The goal is a volume per atom of 13.78 Å³ for Rh (hcp), with a tolerance of 0.01 Å³. We vary the strain along [0001] under uniaxial stress and calculate each case with MEAM in LAMMPS 22 Jul 2025. The choice is restricted. Runs are possible at -1, -0.5, 0, +0.5 and +1 %, and not at values in between.

We start at 0 %. The result is 13.73 Å³. Here the result is too low. Since stretching a crystal usually gives it more volume, we can tell where to look rather than guess. The next run uses +0.5 %, and it yields 13.78 Å³. That value is near enough to the target, so we stop after two runs.